## Adjusting biaxial strain in the (10-10) plane to reach a target volume per atom in ScAl2GaO6 (R3)

The question is at which biaxial strain in the (10-10) plane the volume per atom of ScAl2GaO6 (R3) reaches 10.10 Å³, within 0.02 Å³. We answer it with CHGNet 0.3.0 calculations in the chgnet package. Only the settings 0, +1.2, +2.4 and +3.6 % can be used here, so any value in between has to be judged from these runs.

We start at +3.6 %. This gives 10.26 Å³.

The current value is too high, and stretching a crystal usually gives it more volume. This points to +1.2 % as the next setting. The run gives 9.96 Å³.

Drawing a straight line through the last two results, the target falls at about +2.3 %. The nearest setting we can use is +2.4 %. It gives 10.10 Å³.

That meets the target within the tolerance, which ends the search after three runs.